## Which of the crystals that contain silicon has the wanted effective electron mass

Here, 10 crystals that contain silicon are candidates, and the task is to find one whose effective electron mass is 0.389 mₑ, within 0.040 mₑ. Effective electron mass is calculated for each in turn with r2SCAN in GPAW. Values of the band gap from earlier calculations are collected below for all candidates.

```
candidate,structure,band gap (eV)
TiSi2Ge4SnO16,Pmm2,2.19
Si3Ge2SnN8,Pm,3.12
CdCu2SiSeS3,Cm,1.22
Si11GeN16,P1,5.01
NbAlSi2O8,I-4m2,3.66
Hf3Si3N8,Imm2,1.91
LuYSi2O7,C2/c,5.38
SiC,P-6m2,0.92
Si4SnC5,Imm2,1.23
Ti5SiN8,F-43m,0.72
```

The choice is guided by earlier results for crystals that contain silicon: those with a larger band gap mostly have a larger effective electron mass.

1. The first candidate is Ti5SiN8, with an effective electron mass of 0.314 mₑ.
2. Too low. Next comes SiC, whose band gap is larger at 0.92 eV, and it gives 0.381 mₑ.

Here the result falls within the tolerance, identifying this crystal as the one looked for.